Among 12 crystals of space group Pmm2, I looked for one with a Young's modulus of 569 GPa (within 8 GPa), calculating the candidates one after another with PET-OMat-S in UPET.

The candidates and their volumes per atom, as obtained in earlier calculations, are as follows:

| candidate | volume per atom (Å³) |
|---|---|
| TiTaSiGe | 16.1 |
| NbCo2Ru | 13.1 |
| Ge7Pb | 26.2 |
| TiAlRu6 | 14.1 |
| TiV2WN4 | 9.3 |
| In3Cu2Au2Sn | 20.3 |
| AlGa3SbAs3 | 25.2 |
| In2B2SbAs2P | 21.4 |
| MnFe2Co7Pt2 | 12.0 |
| AlGaInSbAs2 | 27.7 |
| Mn2Co2Ni3Pd | 11.9 |
| AlIn3SbAsP2 | 28.0 |

The choice of candidates is guided by earlier results for crystals of space group Pmm2, in which a larger volume per atom has mostly gone together with a lower Young's modulus.

Starting with TiAlRu6, the calculation gives 146 GPa. Being too low, this calls for a candidate with a volume per atom that is smaller. TiV2WN4, at 9.3 Å³, gives 569 GPa. That matches the target of 569 GPa, and the search ends after two runs.